The biaxial strain in the (0001) plane at which the mean nearest-neighbour distance of LaLuY2O6 (P3m1) reaches 2.2921 Å, within 0.0020 Å, is determined from PBE calculations performed with Quantum ESPRESSO. The search was confined to the discrete settings -2.25, -1.5, -0.75 and 0 %.

At 0 %, a value of 2.3017 Å is obtained.
The value obtained so far was too high. Since stretching a crystal usually moves its atoms apart, the search was moved to -1.5 %, where 2.2799 Å was obtained.
From a straight line through the two most recent results, the target is expected at about -0.66 %. At -0.75 %, the nearest available setting, 2.2908 Å is obtained.
The tolerance is therefore satisfied, and the search was completed after three runs.